Screening point defects in crystals that contain sulfur for a target change in volume per atom

To find which of 14 point defects in crystals that contain sulfur has a change in volume per atom of -0.79 % within 0.10 %, candidates are calculated one at a time with PBE+D3(BJ) in GPAW 26.7.0.

Earlier calculations provide the distance to the site's neighbours for all candidates, shown in the table.

```
candidate  crystal structure                                                              defect  mean distance to neighbours (Å)
WS2                 P6_3/mmc  As-doped, +3% biaxial strain in the (0001) plane, cell of 24 atoms                           2.5466
BiSI                    Pnma                                          Se-doped, cell of 24 atoms                           2.8138
Hf2SeS3                 P3m1                                           P-doped, cell of 24 atoms                           2.5716
WMoSe2S2                P3m1                                           I-doped, cell of 24 atoms                           2.7893
SnS2               CdI2 type                                          Hf-doped, cell of 27 atoms                           2.5683
VWS4                   P-6m2                                                             6.25% P                           2.3583
Hf3Se2S4               P-3m1                                                            6.25% As                           2.6662
ZrMoS4                 P-6m2                                                              25% As                           2.8733
W2Mo2SeS7               P3m1                                                             16.7% V                           2.4027
HfNbS4                 P-3m1                                                              25% Bi                           3.0289
ZrSeS                   P3m1                                          Bi-doped, cell of 27 atoms                           3.0690
GaSBr                   Pmmn                                          Se-doped, cell of 24 atoms                           2.4955
HfS2               CdI2 type  Lu-doped, +3% biaxial strain in the (0001) plane, cell of 27 atoms                           2.6531
NbMo3SeS7               P3m1                                          Sb-doped, cell of 36 atoms                           2.9398
```

For point defects in crystals that contain sulfur, earlier results suggest that the change in volume per atom is mostly larger where the distance to the site's neighbours is larger. The choice of candidates follows this trend. The search starts with Bi-doped ZrSeS, whose change in volume per atom comes out as 0.51 %. The result is above the target. The next candidate, Sb-doped NbMo3SeS7, has a smaller distance to the site's neighbours of 2.9398 Å and gives 1.05 %. Contrary to the rule of thumb, Sb-doped NbMo3SeS7 took the value further from the target. The distance to the site's neighbours is evidently not the only factor, and the search goes on. Since the value is too high, the search turns to a smaller distance to the site's neighbours, choosing Se-doped BiSI (2.8138 Å). It gives 0.96 %. Too high, so Hf3Se2S4 with 6.25% As is tried next, with a smaller distance to the site's neighbours of 2.6662 Å. Its result is -0.75 %. This crystal is the one that was looked for, so the search ends after four runs.